## A target work function among films with (110) faces that contain silver

The search covers 11 films with (110) faces that contain silver and seeks a work function of 3.58 eV, within 0.03 eV. The work function of each candidate is calculated separately with PBE in GPAW. The following table reports the mean nearest-neighbour distance of each candidate from earlier calculations.

| candidate | crystal structure | film | mean nearest-neighbour distance (Å) |
|---|---|---|---|
| LiAg2(110) | – | 7 Å, Ag at the surface | 2.6511 |
| LiInAg2(110) | Heusler | 4.7 Å | 2.8308 |
| Fe2CoAg(110) | Pmmm | 4.3 Å | 2.4164 |
| Li2TiAg3(110) | – | 13 Å, Ti at the surface | 2.7434 |
| YInAg(110) | I4mm | 4.9 Å | 2.9895 |
| Ag(110) | fcc | 11.7 Å | 2.8817 |
| LiInAgGe(110) | – | 9 Å, In at the surface | 2.8502 |
| Zn2CuAg(110) | – | 8 Å, Ag at the surface | 2.6045 |
| TiAlAgRu(110) | F-43m | 4.4 Å | 2.5135 |
| Nb3Ag2(110) | – | 12 Å, Ag at the surface | 2.8370 |
| LiCdAg2(110) | Heusler | 7.0 Å | 2.7769 |

Within films with (110) faces that contain silver, earlier results link a larger mean nearest-neighbour distance to a smaller value of work function in most cases. The candidates are chosen accordingly.

1. The search starts with Zn2CuAg(110), whose work function comes out as 4.43 eV.
2. Too high a value calls for a larger mean nearest-neighbour distance, so YInAg(110) (2.9895 Å) follows. It gives 3.59 eV.

YInAg(110) meets the target with 3.59 eV, after two runs.